Which of 11 films with (11-20) faces has an ionisation energy of 2.1 eV, within 0.1 eV? The ionisation energy is computed one candidate at a time with PBEsol in SIESTA 5.4.2. Earlier calculations give the band gap of each candidate:

```
candidate           crystal structure                    film  band gap (eV)
AgHF2(11-20)                     R-3m                   7.4 Å           1.99
TlSbPBr(11-20)                    R3m                   4.0 Å           1.02
AlGa2In2As5(11-20)                R3m                   8.2 Å           1.11
GaInO3(11-20)                     R3c                   7.9 Å           1.39
K2Be2AsP(11-20)                 P-6m2                   7.6 Å           1.43
In2SbP(11-20)                    P3m1                   4.4 Å           1.63
K2PtC2(11-20)                       –  10 Å, K at the surface           0.68
AlInSbN(11-20)                   P3m1                   3.9 Å           1.51
AlB4As5(11-20)                    R3m                   3.5 Å           1.43
Si3Ge(11-20)                     P3m1         7.7 Å, H-capped           1.64
SiGeSn2(11-20)                   P3m1         8.6 Å, H-capped           0.98
```

Earlier results for films with (11-20) faces show that a larger band gap mostly goes with a higher ionisation energy, which guides the choice here.

The first candidate is AlGa2In2As5(11-20), with an ionisation energy of 5.0 eV. Since the value is too high, the next candidate is K2PtC2(11-20), whose band gap is smaller (0.68 eV). Result: 2.1 eV. This crystal fits, so the search stops.